### Searching among crystals that contain tantalum for a target density of states near the Fermi level

The task is to find, among 13 crystals that contain tantalum, one whose density of states near the Fermi level is 0.22 states/eV per atom to within 0.02 states/eV per atom. Each candidate is calculated in turn with optB86b-vdW in VASP. Before these calculations, the structures had been relaxed with PBE, which is not the method used for the values here.

To guide the search we use the mean atomic mass, already known for each candidate and listed below.

```
candidate   structure  mean atomic mass (u)
TaCoSi2          Pmmm                    74
TaW2             Fmmm                   183
ZrTa2Si6         C222                    69
TiTaSiGe           Cm                    82
Ta6C2N           P312                   125
TiTaSi2Ge2         C2                    72
HfTiTaN3         P3m1                    75
Ta4C5            I4/m                    87
TaAlWC            R3m                   101
TaNbRu2        P4/mmm                   119
TaVW2            P2/m                   150
TaGeSnC          Pmm2                    96
ZrTa2C3          Immm                    82
```

The search is guided by a trend seen in earlier results for crystals that contain tantalum, where a higher mean atomic mass mostly goes with a higher density of states near the Fermi level.

For TaW2, our first candidate, the calculation gives 0.45 states/eV per atom.

That is too high, so we turn to a crystal with a lower mean atomic mass: TaVW2, with 150 u. It gives 0.82 states/eV per atom.

Here the rule of thumb fails: TaVW2 takes us further from the target. The mean atomic mass alone does not decide the result, but we continue. Since we are above the target, we move to a lower mean atomic mass. The candidate is ZrTa2Si6 (69 u), and it gives 0.22 states/eV per atom.

That is within the tolerance, so this crystal is the one we wanted.